RPBE calculations in SIESTA locate the thickness of a film with (100) faces that gives W2MoSi6 (C2/m) a density of states near the Fermi level of 0.31 states/eV per atom, within 0.03 states/eV per atom. We relax all structures with PBEsol before these calculations. The available runs cover 3.9, 7.8, 11.7 and 15.6 Å and no settings in between.

Starting at 11.7 Å, the result is 0.43 states/eV per atom.

With the value too high and only one run done, we test 3.9 Å to find the direction. It returns 0.85 states/eV per atom.

The last step goes the wrong way, so the next run moves to the other side, 15.6 Å. It gives 0.31 states/eV per atom.

That meets the target of 0.31 states/eV per atom within the tolerance, and the search stops.